Exercise: search 12 crystals of space group R-3m for a density of 6.53 g/cm³. The tolerance is 0.30 g/cm³. We calculate one candidate at a time with PBE in VASP.

We already have the mean atomic mass for each crystal. It is shown in the table.

| candidate | mean atomic mass (u) |
|---|---|
| Ru3Mo2 | 99 |
| Sn5Bi | 134 |
| Co2Ni2RuSi10 | 41 |
| Nb2BO | 53 |
| Mn3Fe5Pt2 | 83 |
| Ba3W2O8 | 70 |
| NaInF4 | 36 |
| Sc8AlBN10 | 27 |
| NaLiP2F12 | 20 |
| RbBiO2 | 82 |
| Li2NbCr3O8 | 28 |
| Mg3Sn2S2 | 53 |

For crystals of space group R-3m, earlier results link the mean atomic mass to the density. A higher mean atomic mass mostly comes with a higher density. The search follows this trend.

The first candidate is RbBiO2. Its density comes out as 7.06 g/cm³. The result exceeds the target. The next candidate should have a lower mean atomic mass. We take Ba3W2O8, whose mean atomic mass is 70 u, and obtain 6.53 g/cm³. That is close enough to 6.53 g/cm³. This crystal is our answer.